### Finding the biaxial strain in the (0001) plane at which NiSe (NiAs type) reaches a target in-plane stress

We sought the biaxial strain in the (0001) plane at which the in-plane stress of NiSe (NiAs type) reaches -1.49 GPa, within 0.30 GPa, using PET-OMat-S calculations in UPET. Within this study, runs can be made at -2, -1, +1 and +2 % and at no other setting.

Starting from +2 %, we obtain 3.14 GPa. At this stage the result was too high. It is known that more stretching needs more tensile stress, so -1 % was chosen next, giving -1.59 GPa. Since this result is within the tolerance, no further runs were needed. In total, the search took two runs. The interpolated setting for exactly -1.49 GPa is about -0.94 %.